The task is to find, among 9 crystals of space group Pmmm that contain selenium, one whose lattice parameter b is 5.6718 Å within 0.0300 Å. Calculations use r2SCAN in the unnamed plane-wave code, one crystal at a time. The table gives the known mean atomic mass for every candidate.

| candidate | mean atomic mass (u) |
|---|---|
| Pb2TeSe | 155.2 |
| Sn4Se3S | 93.0 |
| AlInSe2 | 74.9 |
| Na3InSe2 | 57.0 |
| Pb6Te3SeS2 | 147.4 |
| Cd4Se3S | 89.8 |
| Cd2Pb2Te3Se | 137.6 |
| Ca3SnSe4 | 69.4 |
| Ge4Se3S | 69.9 |

Among crystals of space group Pmmm that contain selenium, a higher mean atomic mass has mostly gone with a larger lattice parameter b in earlier results, and the choice follows this.

The search starts with Sn4Se3S, which gives 5.9756 Å. The result exceeds the target, so the search moves to a lower mean atomic mass: Na3InSe2 (57.0 u) yields 5.4242 Å. A linear estimate gives a mean atomic mass of about 73.2 u. The closest remaining candidate is AlInSe2, at 74.9 u, with 5.6847 Å. This is the crystal the search was for, and no further candidate is checked.